Crystals of space group Pm that contain oxygen: selection by maximum zone-centre phonon frequency without LO shift

The task is to find which of 13 crystals of space group Pm that contain oxygen has a maximum zone-centre phonon frequency without LO shift of 869.7 cm⁻¹, within 10.0 cm⁻¹. Single-candidate runs with MACE-MPA-0 in MACE are used. The candidates and their volume per atom, taken from earlier calculations:

\begin{tabular}{lr}
\hline
candidate & volume per atom (Å³) \\
\hline
HfSi2GeO8 & 9.51 \\
Mg3CdHg4O8 & 15.65 \\
LaScInBiO6 & 15.18 \\
BaSrZr2O6 & 15.13 \\
Mg3CdCu4O8 & 12.53 \\
CaZn3O4 & 13.67 \\
TiSi2SnO8 & 9.77 \\
Zr2HfSiO8 & 11.79 \\
Mg3Cd5O8 & 15.00 \\
Li4Zn2SiGeO8 & 11.01 \\
NbSi2GeO8 & 9.56 \\
BaCaSn2O6 & 14.20 \\
MgSc2In2CdO8 & 13.77 \\
\hline
\end{tabular}

For crystals of space group Pm that contain oxygen, earlier results indicate that the maximum zone-centre phonon frequency without LO shift is mostly lower when the volume per atom is larger. This is used to select candidates.

First, MgSc2In2CdO8 is calculated, giving 647.6 cm⁻¹. Too low. Moving to a smaller volume per atom, TiSi2SnO8 (9.77 Å³) is calculated next and gives 863.0 cm⁻¹. This meets the target within the tolerance, and the search among the crystals ends here.